# Picking a crystal with a given surface energy from films with (10-11) faces

This search goes through 13 films with (10-11) faces to find one with a surface energy of 1.918 J/m², within 0.080 J/m². The surface energy is calculated for one candidate at a time, using PET-OMat-S in UPET 0.3.1. Earlier calculations give the mean nearest-neighbour distance for each candidate:

| candidate | crystal structure | film | mean nearest-neighbour distance (Å) |
|---|---|---|---|
| Al3Ni2(10-11) | R-3m | 4.7 Å | 2.357 |
| CrB2(10-11) | P6/mmm | 5.8 Å | 1.845 |
| Pt3Te4(10-11) | R-3m | 3.5 Å | 2.589 |
| Fe3Ni2(10-11) | R-3m | 9.9 Å | 2.396 |
| GeBi2Te2Se2(10-11) | R-3m | 10.7 Å | 2.788 |
| SiC2(10-11) | P-3m1 | 11.9 Å | 1.624 |
| VCo6Ge6(10-11) | P6/mmm | 11.2 Å | 2.403 |
| Bi(10-11) | R-3m | 15.1 Å | 3.112 |
| Sn4As3(10-11) | R-3m | 10.7 Å | 2.763 |
| NbB2(10-11) | P6/mmm | 16.6 Å | 1.990 |
| ThCd2(10-11) | P6/mmm | 10.6 Å | 3.060 |
| Ag6Au7(10-11) | R-3m | 9.3 Å | 2.799 |
| Fe4Co(10-11) | R-3m | 8.3 Å | 2.415 |

To choose among the candidates, we lean on earlier results for films with (10-11) faces. In those, a larger mean nearest-neighbour distance mostly came with a lower surface energy. We start with Bi(10-11), which gives 0.289 J/m². That is too low. The next candidate, Al3Ni2(10-11), has a smaller mean nearest-neighbour distance (2.357 Å) and gives 1.460 J/m². A straight line through the last two results puts the target at a mean nearest-neighbour distance of about 2.062 Å. Of the candidates left, NbB2(10-11) comes nearest (1.990 Å), and it gives 1.874 J/m². The result falls inside the tolerance, so this crystal is the one we were after.